At which biaxial strain in the (0001) plane would the minimum direct gap of AlAsO4 (P3_121) come to 3.84 eV, within 0.01 eV? We answered this with PBE runs in GPAW 26.7.0. The available runs covered 0, +1, +2 and +3 % and no other settings.

The search began at 0 %, with a result of 3.90 eV. With the first run at one end of the range and its value too high, the remaining settings all lay on one side. We ran +1 % next and obtained 3.87 eV. From a straight line through the last two points, the target lay at about +2.0 %. The run at +2 %, the nearest setting, gave 3.84 eV. It was within the tolerance, so the search stopped there.

For reference, the table gives every run in the order it was made.

| strain (%) | minimum direct gap (eV) |
|---|---|
| 0 | 3.90 |
| 1 | 3.87 |
| 2 | 3.84 |